## Sc2TaNbO8 (I-4): finding the biaxial strain in the (001) plane that gives a chosen effective electron mass

For Sc2TaNbO8 (I-4), the effective electron mass depends on the biaxial strain in the (001) plane. Runs with r2SCAN in VASP are used to find where it equals 2.751 mₑ, within 0.040 mₑ. Runs are possible at -3, -2, -1 and 0 % and at no other setting.

The search starts at 0 %, where the value is 2.359 mₑ. The opening run sat at one end of the range of settings. Its value is too low. This leaves only the settings on one side. The search continues with -2 %, which yields 2.725 mₑ. The result falls within the tolerance around the target. The search is complete after two runs.